The task is to find which of 9 crystals that contain fluorine has a mean nearest-neighbour distance of 2.42 Å, within 0.03 Å. The mean nearest-neighbour distance is calculated for one candidate at a time with PBE+D3 in SIESTA 5.4.2.

The candidates and their known values of the mean atomic mass are listed below.

| candidate | structure | mean atomic mass (u) |
|---|---|---|
| Ba3CdF8 | Pm-3m | 56.4 |
| Sr2CaF6 | Immm | 36.6 |
| CsKF2 | P4/mmm | 52.5 |
| BaClF | P4/nmm | 63.9 |
| BaCaCl2F2 | R3m | 47.7 |
| Mg3CdF8 | Pm-3m | 28.1 |
| CsCdF3 | cubic perovskite | 60.5 |
| BiF5 | I4/m | 50.7 |
| MgZnF4 | I4_1/amd | 27.6 |

For crystals that contain fluorine, previous results indicate that the mean nearest-neighbour distance is mostly larger when the mean atomic mass is higher. This is used to order the candidates.

The first calculation, for Mg3CdF8, yielded 2.21 Å.

As the value is too low, the search moved to a higher mean atomic mass, choosing Sr2CaF6 (36.6 u). The calculation gave 2.42 Å.

This identifies the crystal in question, and no further candidates were examined.